The question for Ba2CuSe3 (P-6) is at which pressure its mean nearest-neighbour distance reaches 2.587 Å, within 0.007 Å. We are answering it with r2SCAN calculations in the unnamed code. The available settings are 0, 1.5, 3 and 4.5 GPa, and nothing in between can be run.

At 0 GPa, the starting point, the result is 2.606 Å.

Our current value is too high, and pressure usually brings the atoms closer together. That tells us which side to search, so the next setting was 3 GPa, giving 2.545 Å.

The linear estimate from the two most recent runs is about 0.9 GPa, so we went to the nearest available setting, 1.5 GPa. That gives 2.573 Å.

The search ends without a match. The target of 2.587 Å falls between the results for 0 GPa and 1.5 GPa, two neighbouring settings, yet both miss the tolerance. 1.5 GPa comes closest at 2.573 Å, and interpolating linearly puts the target at roughly 0.9 GPa.

Below is the complete list of runs, kept in the order they were made.

| pressure (GPa) | mean nearest-neighbour distance (Å) |
|---|---|
| 0 | 2.606 |
| 3 | 2.545 |
| 1.5 | 2.573 |